Sequential rSCAN calculations in VASP 6.6.1 are used to identify, among 11 crystals with the zinc-blende structure, a crystal with a lattice parameter a of 6.355 Å within 0.070 Å. The following table lists the known mean atomic mass of each candidate.

```
candidate  mean atomic mass (u)
BeTe                      68.31
BeS                       20.54
GaSb                      95.74
GaAs                      72.32
SnC                       65.36
GaBi                     139.35
GePb                     139.91
ZnO                       40.69
TiC                       29.94
PdTe                     117.01
InN                       64.41
```

For crystals with the zinc-blende structure, a larger lattice parameter a is mostly found together with a higher mean atomic mass, according to earlier results. Candidates are chosen accordingly. The search starts with BeS: 4.859 Å. The last value lies below the target. Moving to a higher mean atomic mass, PdTe (117.01 u) is calculated, and 5.998 Å is obtained. The result is too low. Next is a crystal with a higher mean atomic mass: GaBi, with 139.35 u. It gives 6.362 Å. With this result, the crystal matching the target of 6.355 Å is found.